Calculations with VASP 6.6.1 at the PBE level are applied to 11 crystals of space group Cmmm, one at a time, to find a crystal whose volume per atom is 15.46 Å³ within 0.60 Å³.

Listed below is the known mean atomic mass of each candidate crystal.

```
candidate  mean atomic mass (u)
LiTmH4                     30.0
In3P                       93.9
Mg2CdO3                    34.8
Lu4ZrO                    134.5
SmNb                      121.6
ZnCu                       64.5
ZnSe7                      77.3
Si4Sn                      46.2
BF                         14.9
Nd4O                      118.6
Si2Ge                      42.9
```

For crystals of space group Cmmm, earlier results show that the mean atomic mass and the volume per atom mostly rise together, with a higher mean atomic mass usually coinciding with a larger volume per atom, and the search made use of this.

The search starts with Lu4ZrO, for which the calculation gives 23.61 Å³.

As the result exceeds the target, the search turns to a crystal with a lower mean atomic mass, namely ZnSe7 (77.3 u), and obtains 22.36 Å³.

The value lies above the target, which points to a candidate whose mean atomic mass is lower. For Mg2CdO3, with 34.8 u, the result is 12.56 Å³.

Drawing a straight line through the two most recent results places the target at a mean atomic mass of roughly 47.4 u, which leads to Si4Sn (46.2 u) and a result of 20.71 Å³.

The linear estimate points to a mean atomic mass of about 38.9 u, and among the crystals still available Si2Ge, at 42.9 u, lies closest. It gives 16.48 Å³.

In this case the search was unsuccessful. Its guiding rule and the data gathered indicate that the wanted crystal would have a mean atomic mass between 34.8 u and 42.9 u. Because no untested candidate lies within that interval, the search stopped at this point, with Si2Ge's value of 16.48 Å³ as the nearest result.